Calculations with MACE-MPA-0 in MACE are used to locate the biaxial strain in the (111) plane at which the strain normal to the plane of BaSrTi2O6 (Fm-3m) reaches 0.4 % to within 0.1 %. Runs are limited to -1.5, -0.75, +0.75 and +1.5 %, and no intermediate settings are available.

At -1.5 %, the starting point, the result is 0.9 %. Physically, a crystal that is stretched in a plane usually gets thinner across it. As the value so far is too high, the next run was made with -0.75 %, which yields 0.4 %. This lies within the tolerance, and the search is complete after two runs in total.